# Determination of the biaxial strain in the (0001) plane that yields a prescribed in-plane stress in SnS2 (CdI2 type)

Calculations with PBE+D3 in CP2K 2026.2 are used to find the biaxial strain in the (0001) plane for which SnS2 (CdI2 type) attains an in-plane stress of 1.4 GPa, to within 0.3 GPa. The settings considered here are restricted to -2, -1, +1 and +2 %.

The first run, at -1 %, yields -1.5 GPa. It is known that more stretching needs more tensile stress. With the current value too low, the calculation was therefore repeated at +2 %, which yielded 2.5 GPa.

From a straight line through the two most recent results, the target is expected at about +1.2 %. The run is made at +1 %, the nearest available setting, and gives 1.3 GPa. The target is thus reached within the tolerance, and the search was completed after three runs.